# Matching a target density within a set of crystals that contain nickel

12 crystals that contain nickel are candidates. Goal: density 4.586 g/cm³ within 0.200 g/cm³. The density of each is computed in turn with PBEsol in the unnamed code. The mean atomic mass of each candidate is already known:

| candidate | structure | mean atomic mass (u) |
|---|---|---|
| NiAs | Cmc2_1 | 66.8 |
| MnFeNi5Pt | Pmmm | 74.9 |
| ZrNi6Si3Ge3 | P-6m2 | 57.3 |
| Al2Ni | I4/mmm | 37.6 |
| Ti4Ni3IrSi4 | Pm | 56.0 |
| In2Ni3Sn | P6/mmm | 87.4 |
| Co2NiO4 | spinel | 34.4 |
| CaNiO2 | Cmcm | 32.7 |
| NiRu | P4/nmm | 79.9 |
| Fe6Ni3IrRu2 | Cmmm | 75.5 |
| MgNi5Te6 | P-31m | 90.3 |
| In2Ni3Sb | P6/mmm | 87.9 |

The choice relies on earlier results for crystals that contain nickel: where the mean atomic mass is higher, the density is mostly higher.

1. The first candidate is In2Ni3Sn, with a density of 8.676 g/cm³.
2. Above target. Ti4Ni3IrSi4, whose mean atomic mass is lower at 56.0 u, gives 7.052 g/cm³.
3. Too high. Next is CaNiO2, with the lower mean atomic mass of 32.7 u, giving 4.447 g/cm³.

This crystal matches the target of 4.586 g/cm³. The search ends after three runs.